# Looking through crystals of space group F-43m for a given formation energy

This section describes a search among 11 crystals of space group F-43m for a formation energy of -3.09 eV/atom, allowing 0.10 eV/atom. Candidates are calculated one at a time with MACE-MPA-0 in MACE 0.3.16. The following table gives the mean nearest-neighbour distance for each candidate. All values come from earlier calculations.

| candidate | mean nearest-neighbour distance (Å) |
|---|---|
| NbCo4Mo | 2.489 |
| MgZnAl4O8 | 1.938 |
| CaYMg4 | 3.227 |
| Si8Ge7C | 2.278 |
| ZrSiO4 | 1.692 |
| GaAlP2 | 2.380 |
| LiScIr4O8 | 2.058 |
| BaCaYNbO6 | 2.229 |
| TaCo4W | 2.487 |
| BaNaCeNbO6 | 2.242 |
| SrCaHfTiO6 | 2.146 |

The search is guided by a trend seen in earlier results for crystals of space group F-43m, namely that those with a larger mean nearest-neighbour distance mostly also have a higher formation energy.

For SrCaHfTiO6, the first candidate, the calculation yields -3.36 eV/atom. Since the value is too low, we choose BaCaYNbO6, which has a larger mean nearest-neighbour distance of 2.229 Å. The calculation yields -3.09 eV/atom. This is close enough to the target of -3.09 eV/atom, so this is the crystal we set out to find.